This search finds the pressure for which ZrTi4N5 (Immm) reaches a mean nearest-neighbour distance of 2.102 Å, with a tolerance of 0.001 Å. Runs use PBEsol in VASP. Permitted settings for the runs are 0, 1.5, 3 and 6 GPa. Intermediate values are not available.

At 0 GPa, the result is 2.110 Å. The current value is too high, and pressure usually brings the atoms closer together. The search therefore moves to 3 GPa. The result there is 2.102 Å. That meets the target within the tolerance. The search stops here after two runs.